**In search of the right share of Li replaced by Na: the Poisson's ratio of LiLuRhSb (F-43m)**

Calculations with PBEsol, performed in the unnamed plane-wave code, are used to locate the share of Li replaced by Na at which LiLuRhSb (F-43m) has a Poisson's ratio of 0.2790, within 0.0006. Calculations are available only at the following settings: 0, 33.3, 66.7 and 100 %.

The search begins at 66.7 %, where the result is 0.2889. Too high, then, though one run cannot tell which way to adjust. A second run at 33.3 % produces 0.2827. On a linear estimate from the last two runs, the target lies near 13 %. The nearest setting on offer is 0 %, with a result of 0.2787. That is close enough to the target of 0.2790, so the search stops after three runs.